Effect of share of Se replaced by S on the maximum atomic spin moment of NbCrSe4 (single layer)

This search finds the share of Se replaced by S that brings the maximum atomic spin moment of NbCrSe4 (single layer) to 2.33 μB, with a tolerance of 0.01 μB. All runs were done with PBEsol in VASP. For this question, the choice is limited to 0, 25, 50, 75 and 100 %, since those are the only settings at which runs are possible.

We start at 50 %. This gives 2.29 μB.
Too low. One run is not enough to know which way to go, so the next run is at 0 %. It gives 2.37 μB.
Fitting a straight line to the last two runs gives about 25 %. The nearest available setting, 25 %, yields 2.33 μB.
That result is close enough to the target, and the search ends.